The task is to find, among 13 crystals of space group Cm, one whose formation energy is -0.82 eV/atom to within 0.08 eV/atom. Each candidate is calculated separately with LDA in Quantum ESPRESSO.

The following table gives the known mean atomic mass for each candidate.

| candidate | mean atomic mass (u) |
|---|---|
| Pt5Mo | 178.6 |
| AlGa4InN6 | 42.1 |
| Ga2Cd3SiO8 | 45.2 |
| Fe2NiPdPt2 | 111.2 |
| AlGa2InSb4 | 96.0 |
| ZnCd2SeS2 | 72.2 |
| InNiSn | 97.4 |
| SiGeN2O | 28.9 |
| TiZnWO6 | 43.7 |
| AlGa2InAs4 | 72.6 |
| YScN2 | 40.5 |
| InAgSn | 113.8 |
| AlGa2InP4 | 50.6 |

For crystals of space group Cm, earlier results show that mean atomic mass and formation energy mostly rise together: a higher mean atomic mass usually means a higher formation energy. The choice follows from this.

The first candidate is InAgSn, with a formation energy of -0.04 eV/atom.

Too high. A lower mean atomic mass should help, so the next candidate is ZnCd2SeS2, with a mean atomic mass of 72.2 u. It gives -0.68 eV/atom.

The result is above the target. We therefore turn to a crystal with a lower mean atomic mass, namely AlGa2InP4 (50.6 u), and obtain -0.38 eV/atom.

With AlGa2InP4, the value moved away from the target instead of towards it. This shows that the mean atomic mass does not settle the matter alone, and the search continues. To bring the value down, we pick a crystal whose mean atomic mass is lower: SiGeN2O, at 28.9 u. The result is -1.42 eV/atom.

From a straight line through the two latest results, we expect the target near a mean atomic mass of 41.4 u. The nearest remaining candidate is AlGa4InN6, with 42.1 u, which gives -0.81 eV/atom.

Since this result lies within the tolerance, this crystal is the one sought.